A screen of crystals that contain oxygen by shear modulus

Which of 12 crystals that contain oxygen has a shear modulus of 15 GPa, within 2 GPa? The shear modulus is calculated with MACE-MPA-0 in MACE 0.3.16, one candidate at a time. Values of the formation energy for all candidates, known from earlier calculations, are given here.

```
candidate               formation energy (eV/atom)
CsYHf2O6 (P4/mmm)                          −3.2506
GaIn2BiO6 (R3)                             −1.6612
MgGaInO4 (Imma)                            −2.1268
La2ScTiO6 (Fm-3m)                          −3.4358
Na5Li2AgO4 (C2/m)                          −1.1828
LiTiO3 (P4mm)                              −2.4042
SrCaPt3O8 (R3m)                            −1.5145
La3Ge2N3O4 (Immm)                          −1.9033
ZnSiO3 (Cm)                                −2.1173
Ba4TiRuSn2O12 (I4/mmm)                     −2.4342
Cd4SO3 (Pm-3m)                             −0.8764
MgZnGa4O8 (F-43m)                          −2.1126
```

Earlier data on crystals that contain oxygen show a tendency that helps here. Those with a higher formation energy mostly have a lower shear modulus, and the next candidate is chosen accordingly.

The first calculation, for MgZnGa4O8, gives a shear modulus of 72 GPa. Since the result lies above the target, we turn to a crystal with a higher formation energy. This is Na5Li2AgO4, at −1.1828 eV/atom, and it gives 15 GPa. At 15 GPa, the value for Na5Li2AgO4 is close enough to 15 GPa, so the search is complete after two runs.